We are looking for a crystal among 11 crystals that contain gallium whose band gap is 3.57 eV to within 0.10 eV. The band gap is calculated for one candidate after another, using r2SCAN+D3(BJ)-ATM in the unnamed code. For each candidate we already know the mean atomic mass, as the following table shows.

| candidate | mean atomic mass (u) |
|---|---|
| GaInO3 (R32) | 46.51 |
| AlGaAu2O4 (R-3m) | 69.33 |
| GaB5AsN5 (P1) | 22.39 |
| Ga2CuPSeS (C222_1) | 57.50 |
| LaGaAu (P6_3/mmc) | 135.20 |
| AlGaCu2O4 (R-3m) | 35.97 |
| GaIn3O6 (R3) | 51.02 |
| Ga4In4Bi3SbAs4 (R3m) | 111.66 |
| AlGaAg2S4 (I-4) | 55.09 |
| NbGaO4 (P2/c) | 37.77 |
| GaInSe3 (R32) | 84.29 |

For crystals that contain gallium, earlier results show that the mean atomic mass and the band gap mostly move in opposite directions, so that a higher mean atomic mass goes with a smaller band gap. We used this trend to pick the next candidate.

First we calculate LaGaAu, which gives 0.00 eV. Since we are below the target, we look for a lower mean atomic mass. For NbGaO4 it is 37.77 u, and the result is 3.61 eV. The crystal NbGaO4 meets the target with 3.61 eV, after two runs.